The formation energy of 12 crystals of 5 elements is calculated one by one with PBEsol in GPAW until one comes to -1.87 eV/atom within 0.09 eV/atom.

Known volume per atom of the candidates, from earlier calculations:

```
candidate             volume per atom (Å³)
LaYAg2W4O16 (C2)                      13.0
KCdHCO3 (P-6m2)                       13.2
Ta2W3MoB2P2 (Pm)                      13.1
Y4HfTi2SnO14 (C2/m)                   12.1
Rb2SnPbIBr5 (Pmmm)                    40.5
ZnCd4HgTe4Se2 (P3m1)                  31.0
Rb2KAsCl3F3 (Fmm2)                    24.8
ZnBeGaCuS4 (I-4)                      17.5
BaSrTiSnO6 (P4/mmm)                   13.0
BaMgCdTeO6 (F-43m)                    12.5
ScTaSiGeO8 (I-4m2)                    10.9
CrAgMoBiO8 (I-4)                      12.7
```

Earlier results for crystals of 5 elements show that those with a larger volume per atom mostly have a higher formation energy. This trend guides the choice of candidates, and it applies only to crystals of 5 elements.

First candidate: ZnBeGaCuS4, giving -0.78 eV/atom. This is too high, so a crystal with a smaller volume per atom is next: ScTaSiGeO8, with 10.9 Å³. It gives -2.69 eV/atom. Linear estimate: a volume per atom of about 13.7 Å³. The nearest remaining candidate, KCdHCO3 (13.2 Å³), gives -1.24 eV/atom. The last two results, joined by a straight line, point to a volume per atom of about 12.2 Å³. Of the remaining crystals, Y4HfTi2SnO14 (12.1 Å³) is nearest, with -3.28 eV/atom. This is too low, so a crystal with a larger volume per atom is next: Ta2W3MoB2P2, with 13.1 Å³. It gives -0.41 eV/atom. The result exceeds the target. Next is BaMgCdTeO6, whose volume per atom is smaller at 12.5 Å³, and it gives -1.82 eV/atom. This crystal is the one that was looked for. No further candidates are checked.